Which of the 10 crystals that contain sodium has a band gap of 1.218 eV, within 0.070 eV, is found by calculating candidates in turn with r2SCAN+SOC in the unnamed plane-wave code.

Previous calculations provide the formation energy of all candidates. They are collected in the following table.

| candidate | formation energy (eV/atom) |
|---|---|
| NaSrP (P-62m) | -0.9909 |
| Na3VTe4 (P-43m) | -0.6803 |
| Na2CdGe (F-43m) | -0.1433 |
| Ba2Na3SrP3 (Amm2) | -0.9817 |
| BaNa3Sr2P3 (Amm2) | -0.9842 |
| Na2MgHg (P6_3/mmc) | -0.1557 |
| Na2CdPb (F-43m) | -0.2464 |
| NaIn (Fd-3m) | -0.2549 |
| BaNaP (P-62m) | -0.9814 |
| NaGaSnS4 (I-4) | -0.8573 |

Earlier results for crystals that contain sodium show that those with a higher formation energy mostly have a smaller band gap. This guides the choice of the next candidate. The first candidate is Na2CdPb. Its band gap comes out at 0.000 eV. The value is below the target. The next candidate, Na3VTe4, has a lower formation energy of -0.6803 eV/atom and yields 1.197 eV. The result is within the tolerance, so this is the crystal that was looked for.